Goal: find the biaxial strain in the (100) plane that brings the density of ZrHfNi8As4 (Cmmm) to 9.19 g/cm³, give or take 0.02 g/cm³. Method: MACE-MPA-0, code: MACE 0.3.16. Only -2, -1, 0, +1 and +2 % are available as settings for a run.

Our first setting is 0 %. It gives 9.10 g/cm³. Our last value was too low, and since stretching a crystal usually lowers its density, we know where to look next. The run at -2 % gives 9.27 g/cm³. A linear estimate from the last two runs points to about -1.1 %. We run at the closest available setting, -1 %, and get 9.19 g/cm³. This is close enough to the target of 9.19 g/cm³, and the search stops after three runs.